Here the Young's modulus of CsF (rock salt) should come out at 77 GPa, within 2 GPa. The unknown is the share of Cs replaced by Na. We search for it with PBEsol runs in Quantum ESPRESSO. We can only run the calculations at 0, 25, 75 and 100 %.

To begin, we take 0 %. This yields 28 GPa. The first setting was the outermost one available. Its value was too low. So the remaining choices all lie on one side. We try 25 % next and obtain 31 GPa. Closer, but not there yet. Going further, to 75 %, gives 44 GPa.

That step went the right way but not far enough. We go further, to 100 %. This gives 78 GPa. This meets the target of 77 GPa. We stop here. An interpolation between the runs puts the exact value of 77 GPa at roughly 99.3 %.

The table below lists every run described above, in the order in which they were made.

```json
[
  {"share replaced (%)": 0, "Young's modulus (GPa)": 28},
  {"share replaced (%)": 25, "Young's modulus (GPa)": 31},
  {"share replaced (%)": 75, "Young's modulus (GPa)": 44},
  {"share replaced (%)": 100, "Young's modulus (GPa)": 78}
]
```